**Which of the crystals of two elements reaches the wanted density**

Among 10 crystals of two elements, which has a density of 12.3 g/cm³, within 0.4 g/cm³? To find out, we calculated the density of one candidate at a time with r2SCAN in VASP 6.6.1. The following table gives the known mean atomic mass of each candidate.

| candidate | mean atomic mass (u) |
|---|---|
| InAg (P2/m) | 111.34 |
| MoC (rock salt) | 53.98 |
| IrMo3 (Pm-3n) | 120.02 |
| TaAs (I4_1md) | 127.94 |
| Cu3Ag2 (R-3m) | 81.28 |
| Ga2Se3 (C2/m) | 75.27 |
| NbW2 (I4/mmm) | 153.53 |
| NbO2 (I4_1/a) | 41.63 |
| AgI (zinc blende) | 117.39 |
| Ta3Nb (Cmmm) | 158.94 |

For crystals of two elements, earlier results indicate that the density is mostly higher where the mean atomic mass is higher. The choice of candidates follows this trend.

For the first candidate, Cu3Ag2, the calculation yields a density of 9.6 g/cm³. Too low a value calls for a higher mean atomic mass. The next candidate is InAg, at 111.34 u, and it gives 8.9 g/cm³. With InAg, the result went the wrong way, which means the mean atomic mass is not all that counts. We nevertheless continue the search. Since the result is too low, we moved to a higher mean atomic mass and calculated NbW2 (153.53 u), obtaining 15.4 g/cm³. A straight line through the last two results puts the target at a mean atomic mass of about 133.41 u. Of the candidates left, TaAs comes nearest (127.94 u), and it gives 12.2 g/cm³. With this result, the crystal is identified after four runs.